## Finding the pressure that gives InSe (P6_3/mmc) the wanted density

So here's the problem: for InSe (P6_3/mmc), what pressure gives a density of 5.598 g/cm³, to within 0.020 g/cm³? We'll work it out with PBE+D4 calculations in CP2K 2026.2. We can only run the calculation at a fixed set of settings, namely 0, 0.5, 1, 1.5 and 2 GPa.

At 0 GPa, the first calculation comes out at 5.419 g/cm³. The value so far is too low. We know that pressure raises the density, so the next setting should lie on the side that corrects this. That points to 0.5 GPa, which gives 5.511 g/cm³. Using a straight line through the two latest runs, we'd expect the target at about 0.97 GPa. We run the nearest setting, 1 GPa, and get 5.598 g/cm³. This result is within the tolerance, which ends the search.